We search for the strain along [010] under uniaxial stress that sets the band gap of KHf2BiO6 (Pmm2) to 3.82 eV within 0.01 eV. Each run uses r2SCAN in VASP 6.6.1. Calculations are available only at -3, -1.5, 0, +1.5 and +3 %.

At −3 %, the first calculation yields 3.93 eV. The opening run, at an extreme setting, returns too high a value. This leaves settings on one side only. With −1.5 %, the result is 3.89 eV. A straight line through the last two runs reaches the target near +1.1 %. The nearest available setting is +1.5 %. It gives 3.75 eV. We draw a straight line through the last two results. It reaches the target at about 0.0 %. At 0 %, the nearest option, we obtain 3.82 eV. The target, 3.82 eV, is thus met within the tolerance. In total the search took four runs.